The question is which of 8 crystals that contain nickel has a minimum optical phonon frequency of 106.45 cm⁻¹, within 2.00 cm⁻¹. The minimum optical phonon frequency is calculated with PET-OMat-S in UPET, one candidate at a time.

The table below lists the bulk modulus of each candidate. These values come from earlier calculations.

| candidate | bulk modulus (GPa) |
|---|---|
| CoNi2 (C2/m) | 188.79 |
| Co4NiSi10 (Immm) | 164.10 |
| AlNiAgPt (Pmmm) | 159.82 |
| FeNi4Pd2 (C2/m) | 182.70 |
| NiW3 (Cu3Au type) | 282.30 |
| Ni4RuSi10 (Immm) | 155.88 |
| NiCuTeSe (R3m) | 85.07 |
| Al4CoNiRh2 (P4/mmm) | 174.57 |

Among crystals that contain nickel, a higher bulk modulus usually goes with a higher minimum optical phonon frequency. The search uses this to pick the next candidate.

The first candidate is Ni4RuSi10. Its minimum optical phonon frequency comes out as 81.59 cm⁻¹. The last result is too low. A higher bulk modulus should help, so CoNi2 (188.79 GPa) is calculated. It gives 116.08 cm⁻¹. The last two results, joined by a straight line, suggest a bulk modulus of about 179.60 GPa. FeNi4Pd2 is nearest among those left, at 182.70 GPa. It gives 107.15 cm⁻¹. This crystal is the one that was searched for.